**Finding the biaxial strain in the (010) plane that gives AlCu3 (Pmmn) a chosen volume per atom**

The aim here is to find the biaxial strain in the (010) plane at which AlCu3 (Pmmn) has a volume per atom of 12.59 Å³, within 0.01 Å³. The volume per atom was calculated with EAM in LAMMPS 22 Jul 2025. Only the settings -0.5, 0, +0.5 and +1 % are accessible in these calculations.

The search begins at -0.5 %, with a result of 12.36 Å³. Our value is too low. We know that stretching a crystal usually gives it more volume, so the next setting to try is 0 %, and it yields 12.43 Å³. A straight line through the last two runs reaches the target at about +1.14 %. The nearest available setting is +1 %, which gives 12.59 Å³. This value is close enough to the target of 12.59 Å³, and no further runs are needed.